Target: a product of resistivity and mean free path of 35.2 ×10⁻¹⁶ Ω m² for CaSi2 (R-3m), within 0.1 ×10⁻¹⁶ Ω m². To get there, the pressure is changed and each run is calculated in the unnamed code with PBEsol. The available settings are 0, 1, 2 and 4 GPa, and no others can be run.

Run 1, at 0 GPa, yields 37.9 ×10⁻¹⁶ Ω m². Too high on the first run, which already used an extreme setting. The remaining choices all lie on one side. Trying 1 GPa: 37.2 ×10⁻¹⁶ Ω m². The last two runs, joined by a straight line, put the target near 3.9 GPa. Next is 4 GPa, the nearest available, with 35.2 ×10⁻¹⁶ Ω m². That is within the tolerance of the target, so the search stops here.

Each run from the steps above appears here in sequence.

```
pressure (GPa),resistivity × mean free path (×10⁻¹⁶ Ω m²)
0,37.9
1,37.2
4,35.2
```